This part of the report searches 11 films with (100) faces that contain sulfur for one with a minimum direct gap of 1.96 eV, within 0.05 eV, and the minimum direct gap of each candidate is calculated in turn with r2SCAN in VASP.

Earlier calculations provide the mean nearest-neighbour distance of all the candidates, and these values are collected in the following table.

| candidate | crystal structure | film | mean nearest-neighbour distance (Å) |
|---|---|---|---|
| ZnCd2SeS2(100) | I-4m2 | 8.1 Å | 2.42 |
| Zn3Se2S(100) | Cmc2_1 | 11.7 Å | 2.36 |
| Zn5SeS4(100) | Imm2 | 5.7 Å | 2.29 |
| GaInS3(100) | C2/m | 8.0 Å | 2.36 |
| Cd2SeS(100) | Pmn2_1 | 8.4 Å | 2.53 |
| CdPb2S3(100) | Immm | 4.0 Å | 2.57 |
| Cd5SeS4(100) | Imm2 | 4.2 Å | 2.48 |
| BPS4(100) | I-4 | 7.9 Å | 1.93 |
| Pb4TeSeS2(100) | C2/m | 7.0 Å | 2.77 |
| RbKS3(100) | Cmc2_1 | 11.0 Å | 2.52 |
| CaSO4(100) | Cmcm | 7.0 Å | 1.62 |

Since earlier results for films with (100) faces that contain sulfur show that a larger mean nearest-neighbour distance generally comes with a smaller minimum direct gap, this was used as a guide in the search.

1. Starting with GaInS3(100), the minimum direct gap comes out as 2.16 eV.
2. The value is above the target, so the search moves to a candidate with a larger mean nearest-neighbour distance. This is ZnCd2SeS2(100), whose mean nearest-neighbour distance is 2.42 Å, and it gives 1.95 eV.

This value is sufficiently close to the target, so this crystal is the one the search was aiming for.